## Locating a crystal with a chosen volume per atom among crystals of space group R3m

The question here is which of 12 crystals of space group R3m has a volume per atom of 20.976 Å³ to within 0.700 Å³. We calculate the volume per atom candidate by candidate with MACE-MPA-0, using MACE 0.3.16. Below, the candidates are listed together with their known mean atomic mass.

| candidate | mean atomic mass (u) |
|---|---|
| AlBN2 | 16.5 |
| GePb5C4 | 115.7 |
| GaAuTeS | 106.6 |
| Cd2Pb3SeS4 | 105.4 |
| Pb5TeSeS3 | 133.9 |
| GeS | 52.3 |
| Al5SbAs4 | 55.6 |
| Ga2In3As2P3 | 72.7 |
| HfSi6C7 | 30.8 |
| KNbS3 | 45.6 |
| MgCdSeS | 61.9 |
| ScBiO3 | 60.4 |

Earlier results for crystals of space group R3m show that those with a higher mean atomic mass mostly have a larger volume per atom, and we use this to guide the choice among them. First in line is MgCdSeS. Its volume per atom is 26.636 Å³. This is too high, so we turn to a crystal with a lower mean atomic mass: HfSi6C7, whose mean atomic mass is 30.8 u. It gives 11.360 Å³. From a linear estimate based on the last two results, the target corresponds to a mean atomic mass near 50.4 u. The closest remaining candidate is GeS (52.3 u), which yields 21.007 Å³. GeS gives 21.007 Å³, close enough to 20.976 Å³, and is the answer after three runs.